In this exercise we ask at which pressure the lattice parameter a of ThBi2 (P4/nmm) reaches 4.464 Å, within 0.003 Å. We answer it with PET-OMat-S calculations in UPET. Keep in mind that results can be obtained for 0, 1, 2 and 4 GPa only, so those are the settings we can check.

As a starting point we take 0 GPa, which gives 4.534 Å. So far the result is too high. Here it helps that pressure usually shortens the lattice parameters. Following that, we move to 1 GPa, which gives 4.515 Å. Drawing a straight line through the last two points, we expect the target near 3.7 GPa. We run the closest setting, 4 GPa, and get 4.466 Å. The result falls within the tolerance, so the search is finished after three runs.